We are looking for a crystal among 10 crystals of space group F-43m that contain oxygen whose elastic constant C12 is 153.05 GPa to within 3.00 GPa. The elastic constant C12 is calculated for one candidate after another, using SevenNet-l3i5 in SevenNet. We begin with what earlier calculations tell us: the volume per atom of every candidate, shown in the table below.

\begin{tabular}{lr}
\hline
candidate & volume per atom (Å³) \\
\hline
Sc4ZnCdO8 & 12.840 \\
CsLiWO4 & 22.851 \\
TiSiO4 & 20.991 \\
MgAl4CuO8 & 9.759 \\
Al4CdCuO8 & 10.284 \\
ZnAl4CdO8 & 10.335 \\
MgSc4ZnO8 & 12.224 \\
ZnGa4CdO8 & 11.411 \\
HfGeO4 & 25.616 \\
ZnIn4CdO8 & 13.908 \\
\hline
\end{tabular}

Among crystals of space group F-43m that contain oxygen, earlier results show that the elastic constant C12 is mostly lower when the volume per atom is larger. This guided which candidate we tried.

1. Our first choice is MgAl4CuO8, with a calculated elastic constant C12 of 167.44 GPa.
2. That is too high. The next candidate should have a larger volume per atom, so we choose ZnGa4CdO8, with 11.411 Å³, and obtain 141.58 GPa.
3. The last two results define a straight line, which meets the target at a volume per atom of about 10.678 Å³. Of the remaining candidates, ZnAl4CdO8 with 10.335 Å³ is nearest to this, and it gives 153.97 GPa.

The crystal ZnAl4CdO8 meets the target with 153.97 GPa, after three runs.